**What biaxial strain in the (001) plane gives ZrSi (Pnma) the density we are after**

Calculations with PET-OMat-S, run in UPET, are used to find the biaxial strain in the (001) plane that brings the density of ZrSi (Pnma) to 5.852 g/cm³, allowing 0.020 g/cm³ either way. The calculations can only be run at a fixed set of settings, however: -3, -1.5, 0, +1.5 and +3 %.

The opening run is made at −1.5 % and returns 5.717 g/cm³. Because stretching a crystal usually lowers its density, a value that is too low points towards −3 %. Running that setting yields 5.847 g/cm³. The result is within the tolerance, so the search finishes after two runs.